Using SevenNet-0 in SevenNet, we vary the pressure for In3Ni8Bi (P-6m2) until its density comes to 10.001 g/cm³, within 0.020 g/cm³. Keep in mind that runs can be done only at 0, 1.5, 3 and 6 GPa.

We start at 0 GPa and obtain 9.789 g/cm³.

So far the result is too low, and pressure raises the density. That points to 1.5 GPa as the next setting. It gives 9.894 g/cm³.

A straight line through the two latest results hits the target at about 3.0 GPa. The closest setting is 3 GPa, with a result of 9.993 g/cm³.

This result is close enough to 10.001 g/cm³, so we stop here.